Which of 9 crystals of space group Imm2 that contain carbon has a formation energy of -0.54 eV/atom, within 0.04 eV/atom? To answer this, the candidates are calculated one at a time with PBE in GPAW.

The following table collects known values. It lists the mean nearest-neighbour distance of each candidate, as found in earlier calculations.

| candidate | mean nearest-neighbour distance (Å) |
|---|---|
| Hf2Ta2NbC5 | 2.25 |
| Si6Ge3Sn2C5 | 2.07 |
| Li3SnC2 | 1.94 |
| HfTaNb2MoC5 | 2.22 |
| Ta2NbV2C5 | 2.15 |
| NbSi2C3 | 1.94 |
| Li3GeC2 | 1.90 |
| TaWC2 | 2.21 |
| Li3SiC2 | 1.87 |

For crystals of space group Imm2 that contain carbon, a larger mean nearest-neighbour distance mostly goes with a lower formation energy. The search uses this as a guide. The search begins with Hf2Ta2NbC5, which gives -0.80 eV/atom. This falls short of the target. The next crystal, Ta2NbV2C5, has a smaller mean nearest-neighbour distance of 2.15 Å. Its result is -0.54 eV/atom. That matches the target. No further crystal needs to be checked.